At which share of P replaced by As does the formation energy of Ni2P (P-62m) reach -0.54 eV/atom, within 0.02 eV/atom? This is determined by calculations with PBEsol in SIESTA 5.4.2. No settings other than 0, 33.3, 66.7 and 100 % were considered in the calculations.

The first run, at 33.3 %, gives -0.45 eV/atom. The value is too high. Since one run does not show which way to go, a second run is made at 0 %. It gives -0.54 eV/atom. The target -0.54 eV/atom is thereby reached within the tolerance, and no further runs were made.